# Search among crystals that contain yttrium for a given volume per atom

Among 12 crystals that contain yttrium, the workflow seeks one with a volume per atom within 0.40 Å³ of 11.29 Å³, calculating the volume per atom with r2SCAN in VASP for one candidate at a time.

The mean atomic mass is available for all candidates beforehand:

```
candidate     structure  mean atomic mass (u)
Y3Sc2InN6            Cm                 46.29
Y4Hf3SnO14         R-3m                 56.08
YSc2InN4           P2/m                 43.71
Ba2YBiO6          Fm-3m                 66.85
YSc2TiO6            R32                 32.27
Cs2Y2Hg2SeS5       Amm2                 90.34
Y2Ti2S2O5        I4/mmm                 37.97
YSc2P3           P4/mmm                 45.29
Y2VPO8            I-4m2                 32.31
YSc4AlN6           P2/m                 31.65
YAl2Ga3N6         P-4m2                 36.34
Y3InN             Pm-3m                 79.11
```

In earlier results on crystals that contain yttrium, mean atomic masses and volumes per atom mostly rise together, a higher mean atomic mass going with a larger volume per atom. The search relies on this.

Starting with Cs2Y2Hg2SeS5, the result is 29.69 Å³. This is too high, so the next candidate has a lower mean atomic mass: YSc4AlN6, with 31.65 u. It gives 11.56 Å³. YSc4AlN6 gives 11.56 Å³, which meets the target of 11.29 Å³. The search took two runs.